For ZnS (P6_3mc), we are looking for the pressure that gives a lattice parameter c of 18.5860 Å within 0.0200 Å. Each run is an HSE06 calculation in the unnamed plane-wave code. The available settings are 0, 1.5, 3 and 4.5 GPa, and nothing in between can be run.

First up is the run at 0 GPa, which gives 18.8071 Å. Our current value is too high, and pressure usually shortens the lattice parameters. That tells us which side to search, so the next setting was 1.5 GPa, giving 18.6890 Å. Drawing a straight line through the last two results puts the target near 2.8 GPa. We ran the closest available setting, 3 GPa, and got 18.5806 Å. This is close enough to the target of 18.5860 Å, and we stop after three runs.

All runs from this round are collected below, oldest first.

```
pressure (GPa)    c (Å)
0               18.8071
1.5             18.6890
3               18.5806
```